We search 12 films that contain titanium for a work function of 4.90 eV, within 0.08 eV. Candidates are calculated one by one with PBE in Quantum ESPRESSO.

The mean nearest-neighbour distance of every candidate is known from earlier calculations. The table lists them.

| candidate | crystal structure | film | mean nearest-neighbour distance (Å) |
|---|---|---|---|
| Zr3Ti2N5(100) | C2/m | 3.5 Å | 2.050 |
| TiCu2Mo(100) | Pmn2_1 | 6.6 Å | 2.512 |
| ZrTiN2(11-20) | P-6m2 | 4.6 Å | 2.021 |
| ZrTi3N4(11-20) | R-3m | 7.7 Å | 2.047 |
| TiTa(0001) | – | 9 Å, Ta at the surface | 2.875 |
| Ti4C3N(11-20) | R-3m | 7.6 Å | 2.077 |
| TiGa3(100) | I4/mmm | 9.5 Å | 2.705 |
| HfTi2N3(110) | I4/mmm | 6.5 Å | 2.082 |
| Ti2O3(0001) | R-3c | 7.0 Å | 1.927 |
| Hf3Ti2C5(001) | – | 12 Å, Ti at the surface | 2.202 |
| TiNbB2(010) | Amm2 | 8.2 Å | 2.050 |
| Ti2Al3Cu(010) | Cm | 7.7 Å | 2.625 |

For films that contain titanium, earlier results show that a larger mean nearest-neighbour distance mostly goes with a larger work function. This guides the choice.

The first candidate is Zr3Ti2N5(100). Its work function comes out as 3.27 eV. That is too low. So we take a crystal with a larger mean nearest-neighbour distance: TiGa3(100), at 2.705 Å. It gives 4.36 eV. The result falls short of the target, so a larger mean nearest-neighbour distance is needed. TiTa(0001) has 2.875 Å and gives 4.91 eV. The target was 4.90 eV, and this crystal meets it. We stop after three runs.